Tuning the mean nearest-neighbour distance of ZrWMo2N4 (P-3m1) by biaxial strain in the (0001) plane

This search finds the biaxial strain in the (0001) plane for which ZrWMo2N4 (P-3m1) reaches a mean nearest-neighbour distance of 2.162 Å, with a tolerance of 0.002 Å. Runs use PET-OMat-S in UPET. Only the following settings are available for runs: -2.4, -1.2, 0, +1.2 and +2.4 %.

The first run, at -1.2 %, gives 2.172 Å. The current value is too high, and stretching a crystal usually moves its atoms apart. The search therefore moves to -2.4 %. The result there is 2.162 Å. This is close enough to 2.162 Å. The search is complete.